Finding the share of Ru replaced by Ni that gives AlRu (CsCl type) the right lattice parameter a

The question is which share of Ru replaced by Ni gives AlRu (CsCl type) a lattice parameter a of 2.8956 Å, within a tolerance of 0.0060 Å. Each step is a calculation with PBEsol, carried out in VASP. Because runs can only be performed at 0, 25, 75 and 100 %, the question comes down to choosing among these settings.

To begin with, a run at 100 % gives 2.8626 Å.

Since the opening run was already at an extreme setting and fell short, the search could only move in one direction from there. It turned next to 75 %, which yields 2.8953 Å. This result is close enough to the target of 2.8956 Å, and the search stops.